## Search for the strain along [010] under uniaxial stress that gives SrHgPBr (Pmm2) a target minimum direct gap

At which strain along [010] under uniaxial stress does SrHgPBr (Pmm2) have a minimum direct gap of 1.209 eV? A deviation of up to 0.008 eV is accepted. The search uses r2SCAN+D3(BJ) calculations run in the unnamed plane-wave code. The crystal structures had been relaxed with PBE+D3(BJ) before these calculations. Only the settings -2, -1, 0, +1 and +2 % are available for runs.

The first run is made at +2 %. It gives 1.057 eV.

Run 1 used the outermost setting. The value was below the target. Settings past this end do not exist. The search therefore continues inward with +1 %. This run gives 1.086 eV.

The direction was right. The step was too short. A run at 0 % follows and gives 1.121 eV.

By a straight line through the last two points, the target lies near -2.5 %. -2 % is the nearest setting available. It yields 1.207 eV.

This lies within the tolerance. The search ends after four runs.

The table below lists all runs described above, in the order in which they were made.

```
strain (%)	minimum direct gap (eV)
2	1.057
1	1.086
0	1.121
-2	1.207
```